Picking a crystal by its volume per atom from crystals of three elements

Among 13 crystals of three elements, we want one whose volume per atom comes to 32.822 Å³, within 0.700 Å³. The calculations use revPBE+D3(BJ) in GPAW, one candidate at a time.

The mean atomic mass is already known for every candidate. Here it is:

```
candidate        mean atomic mass (u)
In2AsP (P-4m2)                  83.88
Cs2IF (R-3m)                   102.93
MgCdSe2 (I-42d)                 73.66
Al4Se3S (P3m1)                  47.11
In4SeS3 (P3m1)                  79.30
Ga2SbN (P3m1)                   68.80
MgCdTe2 (I-42d)                 97.98
K4CdP2 (R-3m)                   47.25
Ga2AsP (Pmn2_1)                 61.34
Ga2SeS (P-6m2)                  62.62
MgZnO2 (P4/mmm)                 30.42
Ga4P3N (P-4m2)                  48.23
MgHgS2 (P-4m2)                  72.25
```

Here is a helpful pattern from earlier results: among crystals of three elements, the mean atomic mass and the volume per atom mostly rise together. So we let the mean atomic mass guide our choice. We begin with Ga2AsP, and the result is 21.561 Å³. We are below the target, which points to a higher mean atomic mass. The next candidate is In2AsP, with a mean atomic mass of 83.88 u, and it gives 26.532 Å³. The value is below the target. We move to a higher mean atomic mass and pick MgCdTe2, with 97.98 u, which gives 32.980 Å³. We have found our crystal, so the search is finished.